Calculations with PBEsol in GPAW 26.7.0 were made to find at which biaxial strain in the (0001) plane the mean nearest-neighbour distance of ZrVN2 (P3m1) would come to 2.155 Å, with a tolerance of 0.001 Å. Only the settings -1, 0, +1 and +2 % were open to calculation.

The search began at 0 %, where the value came out at 2.141 Å. The value obtained so far was too low. Since stretching a crystal usually moves its atoms apart, the next run used +2 %, which gave 2.155 Å. Since the value was within the tolerance, the search concluded, having required two runs in all.